# Locating a crystal with a set change in volume per atom among bismuth-doped crystals

Among 13 bismuth-doped crystals, one with a change in volume per atom of 2.22 % (tolerance 0.20 %) is sought. Candidates are calculated one by one using SevenNet-0 in SevenNet 0.13.0. The distance to the site's neighbours of each candidate is known from earlier calculations and is listed below.

| candidate | crystal structure | defect | mean distance to neighbours (Å) |
|---|---|---|---|
| Si7Ge | P3m1 | Bi-doped, cell of 32 atoms | 2.66 |
| Ca3PbF8 | P4/mmm | Bi-doped, cell of 48 atoms | 2.40 |
| Zr2TiN3 | I4/mmm | Bi-doped, cell of 30 atoms | 2.49 |
| Si9Ge5 | R3m | Bi-doped, cell of 42 atoms | 2.71 |
| Si3Sn | P3m1 | Bi-doped, cell of 36 atoms | 2.67 |
| Ga5As3P2 | R3m | Bi-doped, cell of 40 atoms | 2.69 |
| Cd2SnO4 | Pbam | Bi-doped, cell of 28 atoms | 2.23 |
| Si3Ge2SnC2 | P3m1 | Bi-doped, cell of 32 atoms | 2.50 |
| LiTaGeO5 | C2/c | Bi-doped, cell of 32 atoms | 2.14 |
| LiMoC2 | R-3m | Bi-doped, cell of 28 atoms | 2.34 |
| RhSn2 | I4/mcm | Bi-doped, cell of 24 atoms | 3.31 |
| In2S3 | R-3c | Bi-doped, cell of 40 atoms | 2.79 |
| ZrHf2TiO8 | I-4 | Bi-doped, cell of 24 atoms | 2.36 |

In earlier results for bismuth-doped crystals, distances to the site's neighbours and changes in volume per atom mostly moved in opposite directions: a larger distance to the site's neighbours, a smaller change in volume per atom. This trend guides the selection here. First candidate: Bi-doped Si3Sn. Calculated change in volume per atom: 0.73 %. The result is too low. Bi-doped Ca3PbF8, with a smaller distance to the site's neighbours (2.40 Å), follows and gives −0.77 %. The result for Bi-doped Ca3PbF8 moved away from the target, against the rule of thumb. Distance to the site's neighbours is therefore not the only factor. The search continues. Since the result is below target, Bi-doped LiTaGeO5 is chosen for its smaller distance to the site's neighbours of 2.14 Å. It gives 3.37 %. Fitting a straight line to the last two results gives a distance to the site's neighbours near 2.21 Å. Bi-doped Cd2SnO4, with 2.23 Å, is closest among those left and returns 2.26 %. This is the crystal that was looked for, and the search ends.